Which of 8 crystals of four elements has a maximum zone-centre phonon frequency without LO shift of 174.4 cm⁻¹, within 9.0 cm⁻¹? I calculate the maximum zone-centre phonon frequency without LO shift with SevenNet-0 in SevenNet 0.13.0, one candidate at a time. The table gives the volume per atom of each candidate, taken from earlier calculations.

| candidate | volume per atom (Å³) |
|---|---|
| Al4SbAs2P (P3m1) | 24.26 |
| Sc2RuBiO6 (R3) | 12.71 |
| CoNi3Si2Ge2 (P4mm) | 12.39 |
| NaLiNb2S6 (R32) | 21.05 |
| TiAlCoIr (P4mm) | 13.42 |
| CaMg2Sn2S5 (I4/mmm) | 22.41 |
| CdSn4Te4S (R3m) | 30.10 |
| HfSiGe2O8 (Pmmm) | 10.11 |

The choice follows what earlier results show for crystals of four elements, namely that the maximum zone-centre phonon frequency without LO shift tends to fall as the volume per atom rises.

The first candidate is Sc2RuBiO6, with a maximum zone-centre phonon frequency without LO shift of 545.9 cm⁻¹.

That is too high, so I take a crystal with a larger volume per atom next: Al4SbAs2P, whose volume per atom is 24.26 Å³. It gives 411.1 cm⁻¹.

Above the target. A crystal with a larger volume per atom comes next, CdSn4Te4S with 30.10 Å³, giving 175.9 cm⁻¹.

This crystal meets the target, and I end the search.